A target maximum zone-centre phonon frequency without LO shift among crystals of space group Pmmn

The question is which of 10 crystals of space group Pmmn has a maximum zone-centre phonon frequency without LO shift of 361.54 cm⁻¹, within 30.00 cm⁻¹. We calculate the maximum zone-centre phonon frequency without LO shift one candidate at a time, with PBE+D3(BJ) in VASP. Earlier calculations give the bulk modulus of each candidate, as listed below.

```
candidate	bulk modulus (GPa)
ZrIN	40
AlHO2	86
TiPBr	35
AlIO	48
ZrBrN	40
ZrNCl	42
AlOF	71
GaSBr	27
AlClO	49
V2O5	66
```

Earlier results for crystals of space group Pmmn show that those with a higher bulk modulus mostly have a higher maximum zone-centre phonon frequency without LO shift, and this guides the choice. The first candidate is AlHO2, and its maximum zone-centre phonon frequency without LO shift comes out as 3752.35 cm⁻¹. Since the value is too high, we pick a candidate with a lower bulk modulus. That is GaSBr, at 27 GPa, which yields 335.17 cm⁻¹. This crystal satisfies the requirement, and we can stop after two runs.